The aim here is to find the biaxial strain in the (001) plane at which ZrHfTi2N4 (Cmmm) attains a mean nearest-neighbour distance of 2.206 Å, to within 0.001 Å. The answer comes from calculations with PBE, run in Quantum ESPRESSO. Calculations are available only at the following settings: 0, +1.5, +3 and +4.5 %.

The first run, at +1.5 %, gives 2.220 Å.

It is well established that stretching a crystal usually moves its atoms apart. As the current result was too high, the setting 0 % was the sensible next choice, and it returned 2.206 Å. This meets the target within the tolerance, and two runs were needed in all.